Among 12 crystals that contain germanium, one with a band gap of 0.40 eV within 0.10 eV is sought. LDA calculations in GPAW treat one candidate at a time. The crystal structures were relaxed beforehand with PBEsol.

Candidates listed with their known mean atomic mass:

| candidate | mean atomic mass (u) |
|---|---|
| K2Ge2Br3Cl3 (P-4m2) | 57.0 |
| CoNi3SiGe3 (Pm) | 60.1 |
| ZnGeN2 (R3m) | 41.5 |
| Si3GeO8 (Cmmm) | 23.7 |
| Pt3Ge (C2/m) | 164.5 |
| Os4Si3Ge (R3) | 114.7 |
| ScTaSiGeO8 (I-4m2) | 37.9 |
| CoNiSi2Ge2 (R-3m) | 53.2 |
| BaGeO3 (P6_3/mmc) | 51.6 |
| Ru4Si3Ge (R3) | 70.1 |
| Mg2HfGeO6 (Cm) | 39.6 |
| Co3PtGeS2 (R-3m) | 72.7 |

Among crystals that contain germanium, a higher mean atomic mass has mostly gone with a smaller band gap in earlier results. The choice of the next candidate relies on this, within crystals that contain germanium only.

A first calculation for Ru4Si3Ge yields 0.17 eV. Below target, so a lower mean atomic mass is needed. CoNi3SiGe3, at 60.1 u, gives 0.00 eV. CoNi3SiGe3 goes against the expected trend and lands further from the target. The mean atomic mass alone does not decide, and the search goes on. The next candidate, BaGeO3, has a lower mean atomic mass of 51.6 u and gives 3.58 eV. Linear estimate: a mean atomic mass of about 59.2 u. The nearest remaining candidate, K2Ge2Br3Cl3 (57.0 u), gives 0.33 eV. This matches the target of 0.40 eV within the tolerance, so the crystal is the one looked for.